Number of layers and the electron affinity of PtO2 (CdI2 type)

This section asks one question. What number of layers gives PtO2 (CdI2 type) an electron affinity of 5.49 eV, within 0.01 eV? Runs with PBE+D3(BJ) in GPAW 26.7.0 settle it. We can compute results at 1, 2, 3 and 5 layers, and at no other setting.

First, a run at 2 layers. It gives 5.44 eV. The value is too low. A single run gives no direction, so we try 5 layers. The result is 5.55 eV. Since the target lies between the results at 2 layers and 5 layers, we choose 3 layers. This gives 5.50 eV. The result lies within the tolerance. No further runs are needed.

The table below lists all runs in the order they were made.

```
layers  electron affinity (eV)
2                         5.44
5                         5.55
3                         5.50
```